We look for the biaxial strain in the (010) plane that gives Ni3Mo (Pmmn) a strain normal to the plane of 1.768 %, within 0.200 %. Each run is an r2SCAN calculation in the unnamed plane-wave code. Runs were possible at a fixed set of settings only. These were -2.4, -1.2, +1.2 and +2.4 %.

The search begins at +1.2 %, with a result of -0.843 %. It is known that a crystal that is stretched in a plane usually gets thinner across it. With the value too low, the search turns to -1.2 %. The result there is 0.975 %. A linear estimate puts the target at roughly -2.2 %. We try -2.4 %, the nearest setting, and get 2.215 %. So the search stops here. The results for -2.4 % and -1.2 %, which are neighbours, enclose 1.768 %. Still, neither is within the tolerance. The closer result belongs to -2.4 %: 2.215 %. A straight line between the two would meet the target at about -2.0 %.